Among 12 crystals of two elements, we look for one whose maximum zone-centre phonon frequency without LO shift comes to 256.3 cm⁻¹, with a tolerance of 10.0 cm⁻¹. We compute the maximum zone-centre phonon frequency without LO shift candidate by candidate, using PET-OMat-S in UPET 0.3.1.

The table below lists the mean nearest-neighbour distance for each candidate, taken from earlier calculations.

| candidate | structure | mean nearest-neighbour distance (Å) |
|---|---|---|
| FeAu3 | Cu3Au type | 2.88 |
| TaN | WC type | 2.24 |
| ReMo2 | Fmmm | 2.72 |
| AlAu5 | R32 | 2.90 |
| Ge7Sn | P3m1 | 2.52 |
| Fe2Ru | Fmmm | 2.48 |
| La2O3 | P-3m1 | 2.44 |
| Ni3W4 | Fmm2 | 2.53 |
| MnFe3 | Pmm2 | 2.41 |
| Au3Sn | Fm-3m | 2.95 |
| LiI | rock salt | 3.01 |
| ZrIn8 | I4/mmm | 3.21 |

For crystals of two elements, earlier results link a larger mean nearest-neighbour distance to a lower maximum zone-centre phonon frequency without LO shift in most cases, and this guides the choice.

The first candidate is Fe2Ru, and its maximum zone-centre phonon frequency without LO shift is 281.1 cm⁻¹. Because the result is too high, we move to a larger mean nearest-neighbour distance and choose Ni3W4 (2.53 Å). Its result is 256.5 cm⁻¹. This matches 256.3 cm⁻¹ within the tolerance, so the search ends here after two runs.